We are looking for a crystal among 10 films with (11-20) faces that contain tin whose ionisation energy is 5.105 eV to within 0.040 eV. The ionisation energy is calculated for one candidate after another, using LDA in VASP 6.6.1.

Before starting, it helps to look at the band gap of the candidates, which earlier calculations have already provided.

```
candidate           crystal structure             film  band gap (eV)
Si3Ge3Sn2C2(11-20)                R3m            3.7 Å           0.21
MgSnN2(11-20)                     R3m           10.1 Å           0.17
Si2GeSnC2(11-20)                 P3m1            3.5 Å           0.57
SiGe2Sn(11-20)                   P3m1  4.1 Å, H-capped           2.48
Ge3Sn(11-20)                      R3m  8.3 Å, H-capped           0.68
Si3GeSnC3(11-20)                 P3m1            6.7 Å           0.37
ZrHfNi2Sn2(11-20)                 R3m            4.2 Å           0.28
Si2Ge3Sn(11-20)                  P3m1  4.0 Å, H-capped           1.94
MgSnO3(11-20)                     R-3            5.2 Å           2.03
CdSnTe2(11-20)                   R-3m            4.3 Å           0.70
```

For films with (11-20) faces that contain tin, earlier results show that the band gap and the ionisation energy mostly rise together, so that a larger band gap goes with a higher ionisation energy. We used this trend to pick the next candidate.

1. First we calculate Si3Ge3Sn2C2(11-20), which gives 4.768 eV.
2. We need to bring the value up, so the next crystal should have a larger band gap. We pick Si2GeSnC2(11-20) (0.57 eV) and get 4.919 eV.
3. The result is below the target. Following the rule of thumb, we turn to a larger band gap and try Ge3Sn(11-20) (0.68 eV), which gives 4.569 eV.
4. Against the rule of thumb, Ge3Sn(11-20) takes us further from the target. The band gap is clearly not the whole story, but the search goes on. Since we are below the target, we look for a larger band gap. For CdSnTe2(11-20) it is 0.70 eV, and the result is 5.043 eV.
5. That is too low. The next candidate should have a larger band gap, so we choose Si2Ge3Sn(11-20), with 1.94 eV, and obtain 5.084 eV.

That matches the target of 5.105 eV, and so this crystal is the one sought. The search took five runs in total.